Find, with rVV10 in VASP, the pressure that gives VSe2 (CdI2 type) a Fermi velocity of 2.910 ×10⁵ m/s within 0.010 ×10⁵ m/s. The calculations can be run at 0, 0.5, 1 and 1.5 GPa and at no other setting.

At 0 GPa: 2.819 ×10⁵ m/s. Since the first run, at an end setting, already gave a value that is too low, only one side is left. Next: 0.5 GPa, giving 2.915 ×10⁵ m/s. This is within the tolerance of the target, so the search ends.